### Search over pressure for a chosen mean nearest-neighbour distance of TiAl3 (I4/mmm)

At which pressure does the mean nearest-neighbour distance of TiAl3 (I4/mmm) come to 2.66 Å, within 0.01 Å? Calculations with r2SCAN in VASP answer this. At present, the runs are limited to 0, 1.5, 3 and 6 GPa.

First, at 0 GPa: 2.70 Å. It is known that pressure usually brings the atoms closer together. With the current value too high, the next setting is 1.5 GPa, and it gives 2.69 Å.

A linear estimate from the previous two runs gives about 6.0 GPa. Next comes 6 GPa, the nearest available setting, with 2.66 Å. This is within the tolerance, so the search ends here.